Using PBEsol in VASP 6.6.1, we look for the pressure at which Hf2TiVO8 (Pmm2) reaches a volume per atom of 12.15 Å³, allowing 0.01 Å³ either way. Only a fixed set of settings is available for runs, namely 0, 1.5, 3 and 4.5 GPa.

We start at 0 GPa and get 12.35 Å³.

So far the result is too high. The physics helps here: pressure lowers the volume per atom. Following that, we go to 3 GPa, which gives 12.15 Å³.

The target of 12.15 Å³ is met within the tolerance, and the search ends here.